Which of 15 crystals that contain scandium has a band gap of 1.060 eV, within 0.200 eV? We answer this by calculating the band gap of one candidate after another with G0W0@PBEsol in VASP 6.6.1. All structures used here were relaxed beforehand with PBEsol. The mean atomic mass, known beforehand for all candidates, is given in the table below.

```
candidate	structure	mean atomic mass (u)
ScTlSe2	R-3m	102
YScAl2O6	P-3m1	28
ScGaN2	P3m1	36
KScTe2	R-3m	85
ScAuO2	P6_3/mmc	68
RbScSe2	R-3m	72
ScCuS2	P3m1	43
ScAlO3	P6_3/mmc	24
ScTlS2	P6_3/mmc	78
ScAl3O6	R3	22
ScAlN2	P-3m1	25
ScGaO3	R3c	33
LiScO2	I4_1/amd	21
YScAlN3	I4mm	34
ScInO3	R3m	42
```

For crystals that contain scandium, earlier results indicate that the band gap is mostly smaller where the mean atomic mass is higher. This trend guides the search. ScAlN2 is calculated first and gives a band gap of 1.353 eV. Being above the target, the result calls for a higher mean atomic mass. The next candidate, YScAl2O6 at 28 u, gives 5.835 eV. Contrary to the rule of thumb, YScAl2O6 moved the result away from the target. The mean atomic mass thus does not determine the outcome alone, and the search goes on. To lower the result, we select ScTlS2, with a higher mean atomic mass of 78 u. Its value is 1.377 eV. A straight line through the two most recent results meets the target at a mean atomic mass near 82 u. The nearest remaining candidate, KScTe2 with 85 u, gives 1.893 eV. Against the rule of thumb, KScTe2 leads away from the target, indicating that the mean atomic mass alone does not decide the result. We continue the search. Since the result exceeds the target, the next candidate has a higher mean atomic mass. This is ScTlSe2 (102 u), which gives 0.964 eV. This crystal meets the target, and no further candidates are examined.